A target transverse speed of sound among crystals of space group P-6m2

Using PET-OMAD-S in UPET 0.3.1, we calculate the transverse speed of sound of 12 crystals of space group P-6m2 one at a time until one comes to 5.0 km/s, within 0.1 km/s. Earlier calculations provide the mean nearest-neighbour distance of every candidate. We collect them in the following table.

| candidate | mean nearest-neighbour distance (Å) |
|---|---|
| Mo2BAs | 2.339 |
| Ta6AlSnC4 | 2.301 |
| CuIr3 | 2.650 |
| Mo2AsN | 2.285 |
| NiPtRu2 | 2.567 |
| W3Mo5N8 | 2.147 |
| ZrHfTiN3 | 2.196 |
| Ta6AlGeC4 | 2.281 |
| Sn2SbI | 3.137 |
| Sn2SbBr | 3.096 |
| Sn2SbCl | 3.070 |
| MgTiAl2N4 | 1.934 |

To choose the next candidate, we rely on a trend seen in earlier results for crystals of space group P-6m2: a larger mean nearest-neighbour distance mostly comes with a lower transverse speed of sound.

Starting with Sn2SbCl, we get 1.4 km/s. Too low, so we move to a smaller mean nearest-neighbour distance and try MgTiAl2N4 (1.934 Å). Its result is 5.0 km/s. So this is the crystal in question, and no further candidates need to be checked.